Determination of the biaxial strain in the (0001) plane that yields a target density in Ga2TeS (P-6m2)

Calculations with PBE+D3(BJ) in CP2K are used to find the biaxial strain in the (0001) plane at which the density of Ga2TeS (P-6m2) is 4.723 g/cm³, within 0.006 g/cm³. The available runs are restricted to -1.5, -0.75, 0, +0.75 and +1.5 %, and no intermediate settings can be computed.

Starting at 0 %, the calculation returns 4.800 g/cm³.

The current value is too high. It is known that stretching a crystal usually lowers its density. The search therefore moves to +1.5 %, which yields 4.727 g/cm³.

Since this is within the tolerance, the search terminates here, having required two runs.